Question: at which pressure does the volume per atom of FeS2 (Pnnm) reach 13.65 Å³, within 0.04 Å³? We answer it with calculations using PBE in the unnamed plane-wave code. The available settings are -2, -1, 0, 3, 7, 15, 50 and 100 GPa. There are no runs at any other setting.

First run, at 0 GPa: 13.57 Å³. Current value: too low. The physics says that pressure lowers the volume per atom, so the next setting is -1 GPa, and it yields 13.66 Å³. That meets the target of 13.65 Å³ within the tolerance, which ends the search. Interpolated between the runs, the setting for exactly 13.65 Å³ is about -0.89 GPa.